**Searching among crystals of space group I-42m for a target band gap**

This search goes through 11 crystals of space group I-42m looking for a band gap of 2.97 eV (tolerance 0.10 eV). Each candidate is calculated on its own, using r2SCAN in VASP.

From earlier calculations we already know the volume per atom for every candidate. Here they are:

| candidate | volume per atom (Å³) |
|---|---|
| Cu2HgSnS4 | 21.347 |
| Ga2CdSnAs4 | 25.474 |
| BaAl2SnO6 | 10.938 |
| Cu2HgPbS4 | 22.208 |
| Ga4Sb3As | 27.222 |
| CaLi2GeO4 | 10.792 |
| In2CdGeSb4 | 33.416 |
| ZnCu2SiTe4 | 26.590 |
| Cu2HgGeS4 | 19.903 |
| NbV8MoSi6 | 13.427 |
| Al3InP4 | 21.631 |

For crystals of space group I-42m, past results show volume per atom and band gap mostly moving in opposite directions: a larger volume per atom, a smaller band gap. That steers the search.

We started with Ga2CdSnAs4. Its band gap comes out at 0.20 eV. That falls short. Trying a smaller volume per atom with BaAl2SnO6 (10.938 Å³) gives 1.38 eV. Too low, so we chose CaLi2GeO4, with a smaller volume per atom of 10.792 Å³. It gives 5.03 eV. Stopping the search for now, with the target of 2.97 eV not reached. Based on the rule behind the search and the results in hand, the crystal would need a volume per atom in the range 10.792 Å³ to 10.938 Å³, and none of the remaining candidates is in that range. The closest value came from BaAl2SnO6: 1.38 eV.